At which biaxial strain in the (100) plane does the density of AlGa2As2P (I-4m2) come to 4.41 g/cm³, within 0.01 g/cm³? This is answered by r2SCAN+D3(BJ) calculations carried out in GPAW. Only -3.6, -2.4, -1.2 and 0 % are supported as settings for new runs.

A first run is made at -2.4 %, giving 4.56 g/cm³. It is known that stretching a crystal usually lowers its density. With the current value too high, 0 % was therefore chosen next, and 4.41 g/cm³ was obtained. With this, 4.41 g/cm³ is matched within the tolerance after two runs, and the search is closed.